### Locating a target ionisation energy among films that contain aluminium

Which of 11 films that contain aluminium has an ionisation energy of 5.1 eV, within 0.1 eV, is determined with LDA in GPAW, the ionisation energy being calculated for one candidate at a time.

For each candidate, the mean nearest-neighbour distance from earlier calculations is shown in the table.

| candidate | crystal structure | film | mean nearest-neighbour distance (Å) |
|---|---|---|---|
| InAlN2(110) | I-42d | 8.2 Å | 1.9000 |
| Al2PN(11-20) | P3m1 | 3.4 Å | 1.9001 |
| AlIn2Sb3(11-20) | P3m1 | 6.7 Å | 2.7085 |
| NaAlSeS(11-20) | R3m | 16.2 Å | 2.4734 |
| GaAlP2(100) | Pmn2_1 | 5.8 Å | 2.3234 |
| AlGaInAs3(11-20) | P3m1 | 8.1 Å | 2.4520 |
| AlIn2As2P(010) | Cm | 6.2 Å | 2.4372 |
| Al4As3P(10-10) | – | 14 Å, P at the surface | 2.3783 |
| Al2SbAs(11-20) | R3m | 18.7 Å | 2.4851 |
| Al2GaP3(010) | Imm2 | 17.5 Å | 2.3397 |
| Al2GaAsP2(11-20) | P3m1 | 5.9 Å | 2.3491 |

Earlier results for films that contain aluminium show that a larger mean nearest-neighbour distance mostly goes with a lower ionisation energy. This is used to guide the choice. As the first candidate, InAlN2(110) is calculated, and its ionisation energy comes out as 5.5 eV. The value lies above the target. The next candidate, GaAlP2(100), has a larger mean nearest-neighbour distance (2.3234 Å) and yields 5.9 eV. Contrary to the rule of thumb, GaAlP2(100) gives a value further from the target, which shows that the mean nearest-neighbour distance is not the only factor. The search goes on. As the value is too high, AlIn2Sb3(11-20) is calculated next, its mean nearest-neighbour distance being larger at 2.7085 Å. The result is 4.9 eV. This is too low, so a crystal with a smaller mean nearest-neighbour distance is taken next: Al2SbAs(11-20), with 2.4851 Å. It gives 5.1 eV. This crystal is therefore the one sought, and the search is ended.